This section looks for the pressure at which the band gap of Al6AsP5 (P3m1) comes to 1.119 eV (to within 0.004 eV). The calculations use PBEsol+D3 in PySCF. Before these calculations, the structures were relaxed with PBEsol. Calculations can be run only at the following settings: 0, 1, 2 and 3 GPa.

At 0 GPa, the starting point, the result is 1.148 eV.

With the first setting already at the limit of the range and its result too high, every remaining candidate lies on one side. Next in line is 2 GPa, with a result of 1.091 eV.

The last two points, joined by a straight line, reach the target at about 1.0 GPa. The closest available setting, 1 GPa, gives 1.119 eV.

That is close enough to the target to count, and the search ends here.